Let's find a crystal among 10 crystals of space group P-6m2 that contain oxygen whose maximum zone-centre phonon frequency without LO shift is 684.0 cm⁻¹, within 10.0 cm⁻¹. We run MACE 0.3.16 with MACE-MPA-0 on one candidate at a time. Here is the mean nearest-neighbour distance for each candidate, known from earlier calculations:

```
candidate,mean nearest-neighbour distance (Å)
Na2SnPbO4,2.1882
Sc2PdSnO6,2.0569
ScTaGeO,2.3588
In2CdGeO6,2.0149
ZnIn2GeO6,1.9849
Nb4As2O,2.3054
La2InBiO6,2.2669
HfIn2CdO6,2.0892
NbCuAg2O4,2.0745
Na6CO,2.6083
```

Earlier results give a useful rule for crystals of space group P-6m2 that contain oxygen: where the mean nearest-neighbour distance is larger, the maximum zone-centre phonon frequency without LO shift is mostly lower. We let this guide the choice. The first candidate is Na6CO, which gives 299.1 cm⁻¹. As the result falls short of the target, HfIn2CdO6, with a smaller mean nearest-neighbour distance of 2.0892 Å, is calculated next and gives 605.7 cm⁻¹. With the value below the target, ZnIn2GeO6 is tried next for its smaller mean nearest-neighbour distance of 1.9849 Å. The result is 727.2 cm⁻¹. A straight line through the last two results puts the target at a mean nearest-neighbour distance of about 2.0220 Å. Of the crystals left, In2CdGeO6 comes closest with 2.0149 Å, and it gives 723.6 cm⁻¹. The result exceeds the target. The next choice, NbCuAg2O4, has a larger mean nearest-neighbour distance of 2.0745 Å and gives 680.6 cm⁻¹. So this crystal is the one we wanted, and we are done.